Tuning the band gap of Au2C2SN2O (Pm) by biaxial strain in the (001) plane

Calculations with r2SCAN+D4 in VASP 6.6.1 were used to locate the biaxial strain in the (001) plane at which the band gap of Au2C2SN2O (Pm) came to 2.182 eV, within 0.005 eV. The calculations were carried out on structures relaxed with HSE06+D3. Only the settings 0, +1, +2 and +3 % were available for the calculations.

The search began at 0 %, which gave 2.123 eV. An extreme setting was used first, and its result was too low. This left settings on one side only. Of these, +1 % was calculated next, with a result of 2.151 eV.

A linear estimate from the last two runs placed the target near +2.1 %. The run at +2 %, the closest available setting, yielded 2.183 eV. With this value within the tolerance, the search ended.